Goal: find among 13 crystals that contain titanium one with a Young's modulus of 222 GPa within 10 GPa. Candidates are calculated one after another using PET-OMAD-S in UPET 0.3.1.

Table of mean nearest-neighbour distances, one per candidate, from earlier calculations:

| candidate | mean nearest-neighbour distance (Å) |
|---|---|
| TiC (rock salt) | 2.1466 |
| TiCu (P4/nmm) | 2.5648 |
| Ti2NbVSi8 (Amm2) | 2.4708 |
| MgTi3B8 (P6/mmm) | 1.9497 |
| Ti3PtGe4 (Pm) | 2.5727 |
| TiTa4Ru5 (P4/mmm) | 2.6908 |
| TiWAsP (Imm2) | 2.4806 |
| Ti2WMoSi8 (C222) | 2.5037 |
| Ti4AlGaC2 (P-3m1) | 2.2776 |
| TiNbB4 (P6/mmm) | 1.9736 |
| TiMo3 (Cmmm) | 2.6892 |
| Ba2TiMoO6 (P4/mmm) | 2.1492 |
| ZrTiC2 (C2/m) | 2.2066 |

Earlier results for crystals that contain titanium show a trend. Those with a larger mean nearest-neighbour distance mostly have a lower Young's modulus. This guides the choice of the next candidate.

Starting candidate: Ti3PtGe4, with 108 GPa. The result is below the target. Ti4AlGaC2 has a smaller mean nearest-neighbour distance (2.2776 Å) and is tried next. It gives 241 GPa. The result is above the target. Ti2NbVSi8 has a larger mean nearest-neighbour distance (2.4708 Å) and is tried next. It gives 224 GPa. This crystal fits. The search is complete after three runs.